## Which of the crystals that contain bromine reaches the wanted minimum direct gap

We searched 13 crystals that contain bromine for one with a minimum direct gap of 7.016 eV, to within 0.100 eV. Candidates were calculated one after the other with HSE06@PBE in GPAW 26.7.0. We did not relax the structures again. They had already been relaxed with r2SCAN+D3(BJ). The table below lists the mean atomic mass of each candidate, which is already known.

```
candidate,mean atomic mass (u)
HgBr (I4/mmm),140.25
BeBrCl (Ima2),41.46
SiBr3 (C2/m),66.95
InBr3 (C2/m),88.63
BiSBr (Pnma),106.98
SiBr4 (P2_1/c),69.54
MoTe4Br (P-1),114.38
Mg4I5Br3 (Cm),80.95
BiBrO (P4/nmm),101.63
BiSeBr (Pnma),122.62
BeIBr (Ima2),71.94
BiBrO (Pnma),101.63
HfBr4 (P-43m),99.62
```

Earlier results for crystals that contain bromine show that those with a higher mean atomic mass mostly have a smaller minimum direct gap. We use this to guide the choice of candidates.

1. For the first candidate, InBr3, the calculation yields a minimum direct gap of 3.695 eV.
2. The value lies below the target. A crystal with a lower mean atomic mass is therefore next: SiBr3, whose mean atomic mass is 66.95 u. It gives 5.130 eV.
3. This is too low, so the next candidate should have a lower mean atomic mass. We chose BeBrCl, with a mean atomic mass of 41.46 u, which gives 7.047 eV.

That matches the target of 7.016 eV, so this is the crystal sought, found after three runs.